Which of these 11 crystals that contain arsenic comes to a minimum direct gap of 0.72 eV, within 0.04 eV? Each is calculated in turn with PBE+D3(BJ) using GPAW.

Known from earlier work, the mean nearest-neighbour distance of each candidate is shown below.

```
candidate,mean nearest-neighbour distance (Å)
Ga3AsP2 (P3m1),2.3897
Ga3As2P (I-4m2),2.4284
Ga2AsP (P3m1),2.4033
CuAsPCl (P3m1),2.4662
AlB2Sb2As (P3m1),2.2320
Sb4AsTe4Br (Cm),2.9151
CuBiAsCl (P3m1),2.4482
NbAlAs2Br2 (Pm),2.5245
AlGa4InAs6 (Cm),2.4734
In3AsP2 (P3m1),2.5614
Al3AsP2 (P3m1),2.3766
```

Earlier results for crystals that contain arsenic show that those with a larger mean nearest-neighbour distance mostly have a smaller minimum direct gap. This guides the choice among the candidates.

1. Starting with In3AsP2, we obtain a minimum direct gap of 0.21 eV.
2. To raise the result, we choose Ga3As2P, whose mean nearest-neighbour distance of 2.4284 Å is smaller. The calculation gives 0.80 eV.
3. A straight line through the last two results puts the target at a mean nearest-neighbour distance of about 2.4464 Å. Of the remaining candidates, CuBiAsCl comes nearest, with 2.4482 Å, and it gives 0.72 eV.

This crystal is therefore the one sought, and the search ends after three runs.